We search 15 crystals of space group P6_3/mmc for a maximum atomic spin moment of 3.5 μB, within 0.2 μB. One candidate is calculated at a time, with PBE+U in VASP. For each candidate, the volume per atom is known from earlier calculations. The table shows these values.

| candidate | volume per atom (Å³) |
|---|---|
| Gd3Al3SiB2 | 18.6 |
| Eu2LuNi7C2 | 13.6 |
| Li3Gd2Os | 19.9 |
| Mn2GaBiO5 | 14.2 |
| KNa3EuSn6 | 31.6 |
| Zn2CrInO5 | 12.4 |
| Rb3FeCo2F9 | 15.5 |
| Mn4GaInO7 | 13.4 |
| Ba3CrRu2O9 | 13.5 |
| Gd2FeNi3 | 16.1 |
| Sr3Mn2RuO9 | 12.5 |
| Cs3Mg2NiF9 | 15.9 |
| InCd2FeO5 | 14.3 |
| RbK2Fe3F9 | 15.4 |
| GdPd9P5 | 17.0 |

For crystals of space group P6_3/mmc, earlier results link the two properties. Those with a larger volume per atom mostly have a larger maximum atomic spin moment. The next candidate is chosen on this basis.

First candidate: Eu2LuNi7C2. Result: 6.7 μB. Above the target, so we move to a smaller volume per atom. Zn2CrInO5 has 12.4 Å³ and gives 3.0 μB. By a straight line through the last two points, the target lies at a volume per atom near 12.6 Å³. We pick Sr3Mn2RuO9, with 12.5 Å³. It gives 3.4 μB. This crystal meets the target of 3.5 μB. The search ends here.